Finding the biaxial strain in the (0001) plane that gives CaMg2As2 (P-3m1) the wanted minimum direct gap

At which biaxial strain in the (0001) plane does the minimum direct gap of CaMg2As2 (P-3m1) come to 2.80 eV, within 0.02 eV? Calculations with GLLB-SC in GPAW 26.7.0 answer this. The crystal structures were relaxed beforehand with PBEsol, a different method from the one used for these values. For this exercise, the available settings are limited to -0.75, 0, +0.75 and +1.5 %.

A first calculation at 0 % yields 3.05 eV. Next, to find out which way to move from a value that is too high, we run at +1.5 %: 2.80 eV. Since this is within the tolerance, no further runs are needed. In total the search took two runs.